Suppose we need a crystal with an ionisation energy of 5.89 eV, within 0.10 eV, from a set of 12 films that contain zinc. Calculations with LDA in CP2K 2026.2 are done for one candidate after another.

Earlier calculations provide the band gap of each candidate, and we list these values here.

<table>
<tr><th>candidate</th><th>crystal structure</th><th>film</th><th>band gap (eV)</th></tr>
<tr><td>MgZnO2(110)</td><td>P4/mmm</td><td>8.6 Å</td><td>1.24</td></tr>
<tr><td>ZnSe(10-10)</td><td>wurtzite</td><td>6.9 Å</td><td>1.85</td></tr>
<tr><td>CdZnS2(11-20)</td><td>R3m</td><td>9.8 Å</td><td>1.85</td></tr>
<tr><td>Mg2ZnO3(001)</td><td>–</td><td>9 Å, Mg at the surface</td><td>1.06</td></tr>
<tr><td>ZnCdSe2(11-20)</td><td>P3m1</td><td>4.1 Å</td><td>2.46</td></tr>
<tr><td>Zn2SeS(11-20)</td><td>R3m</td><td>5.8 Å</td><td>2.02</td></tr>
<tr><td>CaMgZnO3(001)</td><td>–</td><td>9 Å, Ca at the surface</td><td>1.43</td></tr>
<tr><td>Zn2TeSe(11-20)</td><td>P3m1</td><td>8.3 Å</td><td>1.99</td></tr>
<tr><td>Zn5TeS4(100)</td><td>I-4m2</td><td>7.7 Å</td><td>1.45</td></tr>
<tr><td>HgZnTe2(11-20)</td><td>R3m</td><td>4.4 Å</td><td>1.81</td></tr>
<tr><td>ZnCd4Se2S3(100)</td><td>Imm2</td><td>6.2 Å</td><td>1.70</td></tr>
<tr><td>Ca2ZnN2(100)</td><td>I4/mmm</td><td>3.6 Å</td><td>0.60</td></tr>
</table>

Since earlier results for films that contain zinc show that a larger band gap mostly goes with a higher ionisation energy, this trend serves as a guide in the search. A first calculation for Zn5TeS4(100) yields an ionisation energy of 5.08 eV. That falls short, so a crystal with a larger band gap is next. For HgZnTe2(11-20), with a band gap of 1.81 eV, we find 5.33 eV. Since the result is too low, we move to Zn2SeS(11-20), whose band gap of 2.02 eV is larger. Its result is 5.83 eV. This is the crystal that was sought, so the search ends here.